Which of 10 crystals with the antifluorite structure has a linear thermal expansion coefficient at 300 K of 26.36 ×10⁻⁶/K, within 0.60 ×10⁻⁶/K? We calculated the linear thermal expansion coefficient at 300 K with PBEsol in Quantum ESPRESSO 7.5, one candidate at a time.

As a starting point, the table below lists the bulk modulus of each candidate as obtained in earlier calculations.

```
candidate  bulk modulus (GPa)
Rb2Se                      15
Li2S                       42
Mg2Si                      56
Al2Cu                     106
Li2Te                      27
Rb2O                       27
K2Pt                       18
Li2Se                      36
Hg2Ge                      55
Ca2Pb                      31
```

Earlier results establish a tendency within crystals with the antifluorite structure: those with a higher bulk modulus mostly have a smaller linear thermal expansion coefficient at 300 K. The candidates were chosen with this in mind.

The first candidate, Mg2Si, gives a linear thermal expansion coefficient at 300 K of 13.93 ×10⁻⁶/K. The value lies below the target. The next candidate, Rb2Se, has a lower bulk modulus of 15 GPa and gives 28.19 ×10⁻⁶/K. A straight line through the two most recent results meets the target at a bulk modulus near 20 GPa. The nearest remaining candidate, K2Pt with 18 GPa, gives 25.99 ×10⁻⁶/K. With the tolerance met, this crystal is identified as the one sought.